### Screening crystals that contain magnesium for a target band gap

Among 14 crystals that contain magnesium, the search looks for one whose band gap comes to 3.515 eV, give or take 0.100 eV, calculating candidates one by one with BEEF-vdW in VASP 6.6.1.

Each candidate comes with a known mean atomic mass, collected in the table below.

| candidate | mean atomic mass (u) |
|---|---|
| MgCdSn2P4 (I-4) | 62 |
| MgO (rock salt) | 20 |
| MgCdPb2P4 (I-4) | 84 |
| Mg2AlAgSe4 (I-42m) | 62 |
| MgSnPbTe3 (P3m1) | 122 |
| Mg2NbAlO6 (Fm-3m) | 26 |
| MgHf3N4 (Pm-3m) | 77 |
| MgCd5S6 (Cm) | 65 |
| MgCdGe2P4 (I-4) | 51 |
| MgO (R3m) | 20 |
| MgAg2SiSe4 (I-42m) | 73 |
| MgS (P4_2/mnm) | 28 |
| MgBeSi2As4 (I-4) | 49 |
| Mg2Sc2Te2S3 (P-3m1) | 54 |

Among crystals that contain magnesium, the mean atomic mass and the band gap tend to move in opposite directions in earlier results, so a higher mean atomic mass points to a smaller band gap. This helps decide where to look.

First in line is MgSnPbTe3, with a calculated band gap of 0.268 eV. The value lies below the target. A lower mean atomic mass is needed, and Mg2Sc2Te2S3, with 54 u, gives 1.806 eV. That is too low, so the next candidate should have a lower mean atomic mass: MgO (rock salt), with 20 u. It gives 4.644 eV. Drawing a straight line through the two latest results suggests a mean atomic mass of roughly 34 u. The nearest remaining candidate is MgS, at 28 u, which yields 3.547 eV. That falls inside the tolerance, so this is the crystal the search set out to find.